Find the strain along [1-100] under uniaxial stress for which the density of PtTeSe (P3m1) equals 10.21 g/cm³, within 0.01 g/cm³. The calculations use PBE+D3(BJ) and run in VASP 6.6.1. The allowed settings are -1, 0, +1 and +2 %. We cannot run a calculation at any other setting.

We start at +1 %. The result is 10.18 g/cm³.

We have a value that is too low. It is known that stretching a crystal usually lowers its density. This points to 0 % as the next setting. That run gives 10.21 g/cm³. This is within the tolerance, so the search ends.